For CaCuP (P6_3/mmc), the aim is a strain normal to the plane of -0.464 %, within 0.100 %, and the quantity to be varied is the biaxial strain in the (0001) plane. The calculations were carried out at the r2SCAN level in GPAW 26.7.0. Calculations are, however, available only at -1.5, -0.75, +0.75 and +1.5 %, so the answer must be drawn from these settings alone.

A first calculation at -0.75 % produces 0.555 %. It is known that a crystal that is stretched in a plane usually gets thinner across it. As the result obtained so far is too high, the search moves accordingly to +1.5 %, where the value is -1.027 %. Taking the last two results to lie on a straight line gives an estimate of about +0.70 %, and the run is made at the nearest available setting, +0.75 %. It gives -0.526 %. This agrees with the target of -0.464 % to within the tolerance, and the search ends after three runs.

The runs described above are listed in the table below, in the order in which they were carried out.

| strain (%) | normal strain (%) |
|---|---|
| -0.75 | 0.555 |
| 1.5 | -1.027 |
| 0.75 | -0.526 |